We want to know at which share of S replaced by Te the lattice parameter a of GaCuS2 (I-42d) comes to 5.6677 Å, allowing a deviation of 0.0400 Å. Calculations with r2SCAN+rVV10+SOC in the unnamed code give the answer. The runs can only be made at the following settings: 0, 25, 50, 75 and 100 %.

As a starting point, we take 75 %. The result is 5.8282 Å.

The value is above the target. With only one run, the direction is not yet known, so we try 50 % next, which gives 5.6461 Å.

This is within the tolerance, so the search ends after two runs.